**Picking a crystal from crystals of space group I-42m by its formation energy**

Among 10 crystals of space group I-42m, the search looks for one whose formation energy comes to −2.798 eV/atom, give or take 0.100 eV/atom, calculating candidates one by one with PBEsol in VASP.

For every candidate, the volume per atom is known from previous calculations, as the following table shows.

| candidate | volume per atom (Å³) |
|---|---|
| GaInCu2S4 | 19.47 |
| TlCd2AgSe4 | 28.34 |
| MnIn2PbTe4 | 28.43 |
| Cd4Sn3Pb | 25.77 |
| Tl2CdGeTe4 | 30.26 |
| KAg2PS4 | 21.88 |
| Ce4Fe2IrRuSi4 | 18.40 |
| Zn2InAgSe4 | 24.75 |
| BaCaHf2O6 | 13.50 |
| ZnIn2Se4 | 26.64 |

For crystals of space group I-42m, previous calculations show that those with a larger volume per atom usually also have a higher formation energy, and the search makes use of this trend.

1. To start with, MnIn2PbTe4 is calculated and gives −0.104 eV/atom.
2. Since the value is above the target, the search moves to a crystal with a smaller volume per atom, namely BaCaHf2O6 (13.50 Å³), which gives −3.456 eV/atom.
3. A straight line through the last two results puts the target at a volume per atom of about 16.43 Å³. Of the crystals left, Ce4Fe2IrRuSi4 comes closest with 18.40 Å³, and it gives −0.702 eV/atom.

The search closes here with nothing found. The results so far, read together with the rule that guided each choice, place the wanted volume per atom between 13.50 Å³ and 18.40 Å³. No candidate left to try lies in that range, and the closest any result came was BaCaHf2O6's −3.456 eV/atom.